# Finding the share of Ge replaced by Si at which Ba2MgInGe2 (Pmm2) reaches a given lattice parameter a

I looked for the share of Ge replaced by Si at which the lattice parameter a of Ba2MgInGe2 (Pmm2) comes to 4.596 Å, within 0.003 Å, using PBEsol in the unnamed plane-wave code. The available settings for runs are 0, 25, 50, 75 and 100 %, and no others.

The first setting is 75 %. The result is 4.571 Å.
The value is too low. With only one run the direction is unknown, so I tried 25 %, which gives 4.598 Å.
This meets the target of 4.596 Å within the tolerance, and the search stops after two runs.
Interpolated between the runs, the value 4.596 Å falls at about 28.7 %.